I tried to determine the pressure at which K2TaNbO6 (Fm-3m) reaches a lattice parameter a of 7.825 Å, allowing a deviation of 0.004 Å. All runs were done with LDA in Quantum ESPRESSO. My calculations are limited to the settings 0, 2.5, 5 and 7.5 GPa.

I began with a run at 0 GPa, which gave 7.909 Å.

Because pressure usually shortens the lattice parameters, and my value was too high, I tried 2.5 GPa next and obtained 7.879 Å.

A straight line through the last two runs reaches the target at about 7.0 GPa. The nearest setting I could use was 7.5 GPa, and it gave 7.823 Å.

That is close enough to the target of 7.825 Å, and the search ended after three runs.